The search covers 10 crystals of space group Fm-3m, with the goal of a mean nearest-neighbour distance of 2.7579 Å to within 0.0300 Å. Candidates are calculated one by one with PBEsol as implemented in Quantum ESPRESSO.

The mean atomic mass of each candidate is already known and is listed in the table below.

```
candidate  mean atomic mass (u)
Ca2TiMnO6                    28
Ba2NbAlO6                    49
Li6CoCl8                     26
InW3                        167
Ba2ZrTiO6                    51
LiPt7                       172
Cs3SbBr6                    100
Na2ScAgF6                    31
YScF6                        31
V3Al                         45
```

For crystals of space group Fm-3m, earlier results show a general trend: where the mean atomic mass is higher, the mean nearest-neighbour distance is mostly larger. This trend guides the choice.

1. For the first candidate, Ba2ZrTiO6, the calculated mean nearest-neighbour distance is 2.1692 Å.
2. This is too low, so the next candidate should have a higher mean atomic mass: InW3, with 167 u. It gives 2.7823 Å.

This crystal meets the target of 2.7579 Å within the tolerance, and the search ends after two runs.